### Screening crystals that contain calcium for a given value of formation energy

Which of 11 crystals that contain calcium has a formation energy of -3.212 eV/atom, within 0.070 eV/atom? The formation energy is calculated with PBEsol in the unnamed plane-wave code, one candidate at a time.

Each candidate's mean atomic mass is known beforehand and is shown in the following table.

| candidate | mean atomic mass (u) |
|---|---|
| CaCdO2 (P4/nmm) | 46.12 |
| Ca3InO (Pm-3m) | 50.21 |
| CaF2 (Pnnm) | 26.02 |
| Ca2Ti2S3O3 (Fmm2) | 32.01 |
| Ca2Hf2S3O3 (Fmm2) | 58.13 |
| CaTiO3 (I4/mcm) | 27.19 |
| Ca2Zr2S3O3 (Fmm2) | 40.68 |
| CaF2 (fluorite) | 26.02 |
| SrCa5V4O14 (Amm2) | 29.82 |
| CaF2 (rutile) | 26.02 |
| Sr2CaV2O7 (Amm2) | 35.77 |

The search is guided by earlier results for crystals that contain calcium, in which those with a higher mean atomic mass mostly also have a higher formation energy. The first result is that of CaF2 (Pnnm): -3.893 eV/atom. With the value too low, a candidate with a higher mean atomic mass follows. Sr2CaV2O7, whose mean atomic mass is 35.77 u, gives -2.860 eV/atom. A straight line through the last two results puts the target at a mean atomic mass of about 32.45 u. Of the candidates left, Ca2Ti2S3O3 comes nearest (32.01 u), and it gives -2.380 eV/atom. Against the rule of thumb, Ca2Ti2S3O3 took the result further from the target. The mean atomic mass is therefore not all that matters, and the search proceeds. With the value too high, a candidate with a lower mean atomic mass follows. CaTiO3, whose mean atomic mass is 27.19 u, gives -3.236 eV/atom. The search ends here, as this crystal is the one that was looked for.